## Screening crystals of space group I-42m that contain selenium for a target elastic constant C12

PET-OMat-S calculations in UPET, one candidate at a time, seek an elastic constant C12 of 65.14 GPa (within 1.00 GPa) among 13 crystals of space group I-42m that contain selenium.

The table lists the volume per atom of each candidate, as obtained in earlier calculations.

| candidate | volume per atom (Å³) |
|---|---|
| CoCu2PbSe4 | 23.64 |
| MgCu2SiSe4 | 22.47 |
| Rb3SbSe4 | 48.74 |
| Mg2GaCuSe4 | 24.69 |
| TiCoCu2Se4 | 22.00 |
| MgGa2Se4 | 26.11 |
| Ag3AsSe4 | 26.90 |
| Ca2GaCuSe4 | 28.72 |
| Ga2FeSe4 | 24.85 |
| Ca2GaAgSe4 | 30.71 |
| GaAgHg2Se4 | 28.25 |
| Mg2GaAgSe4 | 26.33 |
| NbCu3Se4 | 22.27 |

Among crystals of space group I-42m that contain selenium, those with a larger volume per atom have mostly had a lower elastic constant C12 in earlier results, and the choice of candidates follows this. First candidate: Ca2GaCuSe4, giving 36.43 GPa. The result is too low, so NbCu3Se4 follows, with a smaller volume per atom of 22.27 Å³. It yields 58.17 GPa. Since the value is too low, the search moves to a smaller volume per atom: TiCoCu2Se4 (22.00 Å³), giving 65.13 GPa. The value falls inside the tolerance, so the search stops with this crystal.